## Finding the biaxial strain in the (001) plane that gives GeSnO4 (Cmmm) a chosen mean nearest-neighbour distance

Using PBEsol in VASP 6.6.1, we look for the biaxial strain in the (001) plane that brings the mean nearest-neighbour distance of GeSnO4 (Cmmm) to 1.938 Å, within 0.001 Å. Here the calculation accepts only a few settings, namely 0, +1, +2 and +3 %.

We begin at 0 %, which gives 1.929 Å.

The last value is too low, and stretching a crystal usually moves its atoms apart. So we step to +1 %, where the calculation returns 1.938 Å. This result meets the target within the tolerance, and the search ends.